At which share of S replaced by Te does the mean nearest-neighbour distance of PbS (rock salt) come to 3.29 Å, within 0.01 Å? This question is answered here with PET-OMat-S calculations in UPET. Only the settings 0, 25, 50, 75 and 100 % were available for the runs.

Starting at 75 %, the calculation returns 3.23 Å.

Because the value is too low and the direction is not yet known, the next run was made at 100 %, and it gives 3.29 Å. This is close enough to the target of 3.29 Å, so the search ended after two runs.